How the pressure sets the lattice parameter c of Cu3AuO8 (Amm2)

To find the pressure for which the lattice parameter c of Cu3AuO8 (Amm2) equals 9.74 Å within 0.03 Å, we run a series of PBE+D3(BJ) calculations in VASP 6.6.1. The calculations are limited to a fixed set of settings, namely 0, 2, 4 and 8 GPa.

The search begins at 0 GPa, with a result of 9.90 Å. It is well established that pressure usually shortens the lattice parameters. With the current value too high, the sensible next choice is 4 GPa, and it yields 9.59 Å. A straight line through the last two runs reaches the target at about 2.1 GPa. The nearest available setting is 2 GPa, which gives 9.72 Å. This meets the tolerance, and the search ends here, having taken three runs in total.

The table below lists all of these runs in the order in which they were made.

```json
[
  {"pressure (GPa)": 0, "c (Å)": 9.90},
  {"pressure (GPa)": 4, "c (Å)": 9.59},
  {"pressure (GPa)": 2, "c (Å)": 9.72}
]
```